We look for a density of 5.9 g/cm³, within 0.1 g/cm³, among 11 crystals of three elements. Each candidate gets its own LDA calculation in CP2K 2026.2.

For guidance, here is the known mean atomic mass of each candidate:

```
candidate  structure  mean atomic mass (u)
CaAgP          P-62m                 59.64
ZnPbTe2        P-4m2                131.94
MgSb2O6         C2/m                 40.42
TlCu4Se3      P4/mmm                 86.93
Al2SeS         P-6m2                 41.25
Cd4Te3Se        Pmm2                113.93
ZrSnS4          P2/m                 56.36
MgZnO2          P3m1                 30.42
AlSbAs2        P-4m2                 74.65
GeTe3S            Cm                 97.50
Mg5Cd2Se7       Immm                 64.22
```

Among crystals of three elements, those with a higher mean atomic mass mostly have a higher density. We use this trend to choose the next candidate.

1. MgZnO2 is calculated first and gives 4.3 g/cm³.
2. Since the result is too low, the next choice is AlSbAs2, with a higher mean atomic mass of 74.65 u. The calculation gives 4.6 g/cm³.
3. The result is below the target, so we pick a crystal with a higher mean atomic mass. This is Cd4Te3Se, with 113.93 u. It yields 5.9 g/cm³.

Its result lies within the tolerance of the target value, 5.9 g/cm³. This crystal is the one sought.